At what pressure does HfTiMo2 (P2/m) reach a change in volume per atom of −3.305 %, within 0.100 %? I worked it out with PBE calculations in CP2K. The only settings I can do runs at are 1.5, 3, 4.5 and 6 GPa.

At 4.5 GPa the first calculation gives −2.558 %. That is too high, and one run doesn't tell me which way to go, so I made a second run at 6 GPa. It gives −3.343 %. That falls inside the tolerance, and the search took two runs in total.